### Finding the pressure at which NiCu (Cmmm) reaches a given change in volume per atom

The question is at which pressure the change in volume per atom of NiCu (Cmmm) reaches -4.086 %, within 0.300 %. I answered it with PBE calculations in Quantum ESPRESSO. Runs are possible only at 3, 6, 9 and 12 GPa.

The first run, at 9 GPa, gives -4.623 %.
Too low. One point does not tell which way to move, so the next run is at 12 GPa and gives -5.842 %.
Since that step went the wrong way, the next setting is 6 GPa, on the other side, giving -3.209 %.
No setting reaches the target of -4.086 % within the tolerance. The target lies between the results for 6 GPa and 9 GPa, which are neighbouring settings, but neither result is close enough. The closest is 9 GPa, at -4.623 %. A straight line between the two results reaches -4.086 % at about 7.9 GPa.